This entry determines the biaxial strain in the (001) plane at which the in-plane stress of ZrHf2SiO8 (I-4m2) reaches -6.071 GPa, within 0.500 GPa, using PBEsol calculations in GPAW. Of all possible settings, only -1.5, -0.75, +0.75 and +1.5 % are covered by calculations.

A first calculation at -0.75 % returns -2.789 GPa. It is known that more stretching needs more tensile stress. With the current value too high, the next run uses -1.5 % and yields -5.725 GPa. The search is complete after two runs, since the result lies within the tolerance.